This section looks for one among 10 crystals of space group I-4m2 with an effective electron mass of 0.08 mₑ, within 0.02 mₑ. Candidates are calculated one at a time with PBE in Quantum ESPRESSO.

The following table collects known values. It lists the minimum direct gap of each candidate, as found in earlier calculations.

| candidate | minimum direct gap (eV) |
|---|---|
| Si4SnC5 | 1.239 |
| Zn3Te2S | 0.998 |
| Zn5TeS4 | 1.071 |
| GaB2P3 | 0.529 |
| MgZn4O5 | 1.054 |
| ZrHfGe2O8 | 4.140 |
| Hf2SiSnO8 | 3.380 |
| Zr2HfSiO8 | 4.395 |
| Ga3As2P | 0.585 |
| Zn5Te3Se2 | 0.894 |

Earlier results for crystals of space group I-4m2 show that those with a larger minimum direct gap mostly have a larger effective electron mass. This guides the choice.

The first candidate is Zn5TeS4. Its effective electron mass comes out as 0.14 mₑ. This lies above the target. A crystal with a smaller minimum direct gap is tried next: Zn5Te3Se2, at 0.894 eV. The result is 0.08 mₑ. This is the crystal that was looked for. The search ends here.